Protocol: the thickness of a film with (110) faces needed for a target mean nearest-neighbour distance of CoN (zinc blende)

Aim: the thickness of a film with (110) faces that brings the mean nearest-neighbour distance of CoN (zinc blende) to 1.7723 Å, within 0.0010 Å. Method: PBE in GPAW 26.7.0. The protocol allows runs at 4.5, 6, 7.5 and 9 Å and at no other settings.

I start at 7.5 Å. The result is 1.7980 Å. The result exceeds the target. To see which way to move, I make a second run at 6 Å, which gives 1.7861 Å. The last step went the right way, but not far enough. I go on to 4.5 Å and obtain 1.7724 Å. This is close enough to 1.7723 Å, so no further run is needed.

The following table records each of the runs above, in the order in which they were made.

```
thickness (Å)  mean nearest-neighbour distance (Å)
7.5                                         1.7980
6                                           1.7861
4.5                                         1.7724
```